The task: find among 13 crystals that contain magnesium one whose mean nearest-neighbour distance is 2.0489 Å, within 0.0400 Å. I worked through the candidates one at a time with PBEsol in GPAW 26.7.0. Here is the mean atomic mass of each candidate, known in advance:

| candidate | structure | mean atomic mass (u) |
|---|---|---|
| CsMg2TlCl6 | P-6m2 | 59.86 |
| Sr2MgWO6 | P4/mbm | 47.94 |
| Mg3ZnCd4O8 | P1 | 44.75 |
| Mg5ZnBiAsP2 | Amm2 | 53.28 |
| Mg3FeF8 | Cmmm | 23.40 |
| MgPbSeS | P4/mmm | 85.63 |
| Mg3Ru2 | P4_132 | 55.01 |
| MgZn2CuO4 | P3m1 | 35.33 |
| Sr2MgWO6 | Fm-3m | 47.94 |
| Cs2MgHfBr6 | P-3m1 | 94.80 |
| YMg | CsCl type | 56.61 |
| Mg2SnO4 | spinel | 33.05 |
| MgZn3Se2S2 | Fmm2 | 55.31 |

In earlier results for crystals that contain magnesium, a higher mean atomic mass is mostly paired with a larger mean nearest-neighbour distance. I used that pattern to decide which candidate to try.

I started with MgZn3Se2S2, which gives 2.3756 Å. Since the value is too high, I chose Mg3ZnCd4O8, with a mean atomic mass of 44.75 u, which is lower. The result is 2.0252 Å. This is the crystal I was looking for, and the search ends after two runs.